Matching a wanted c-axis phonon-limited resistivity at 300 K within a set of crystals of two elements

The task is to find, among 14 crystals of two elements, a crystal with a c-axis phonon-limited resistivity at 300 K of 18.80 μΩ cm, within 1.00 μΩ cm. We calculate the c-axis phonon-limited resistivity at 300 K for one candidate after another, with PBEsol in the unnamed plane-wave code. The table below summarizes the Fermi velocity of each candidate, taken from earlier calculations.

| candidate | mean Fermi velocity (×10⁵ m/s) |
|---|---|
| Ta2W (I4/mmm) | 5.421 |
| Cu3Ag (I4/mmm) | 10.934 |
| AuPd3 (I4/mmm) | 2.475 |
| TaRe (P4/nmm) | 3.907 |
| HfAu2 (I4/mmm) | 3.018 |
| WMo2 (P-3m1) | 7.622 |
| InAg (WC type) | 11.629 |
| TaGa3 (I4/mmm) | 3.749 |
| Ag3Sn (I4/mmm) | 9.337 |
| NiRu (P4/nmm) | 3.503 |
| TaAs2 (I4/mmm) | 9.001 |
| TaNi3 (I4/mmm) | 4.372 |
| AuPt2 (I4/mmm) | 3.627 |
| TaSi2 (I4/mmm) | 7.638 |

For crystals of two elements, earlier results suggest a simple trend: the Fermi velocity and the c-axis phonon-limited resistivity at 300 K tend to move in opposite directions, so a higher Fermi velocity mostly means a lower c-axis phonon-limited resistivity at 300 K. We let this trend guide the search.

Our starting candidate is TaNi3. Its c-axis phonon-limited resistivity at 300 K turns out to be 12.40 μΩ cm. This is too low, so we turn to a crystal with a lower Fermi velocity: HfAu2, whose Fermi velocity is 3.018 ×10⁵ m/s. It gives 54.52 μΩ cm. From a linear estimate based on the last two runs, the target should lie at a Fermi velocity near 4.166 ×10⁵ m/s. The closest candidate left is TaRe, with 3.907 ×10⁵ m/s. Its result is 28.70 μΩ cm. So the search ends without a match. Taking the results so far together with the rule that guided the search, the crystal we want should have a Fermi velocity between 3.907 ×10⁵ m/s and 4.372 ×10⁵ m/s, yet none of the candidates we have not tried falls in that range. The closest we came was TaNi3, at 12.40 μΩ cm.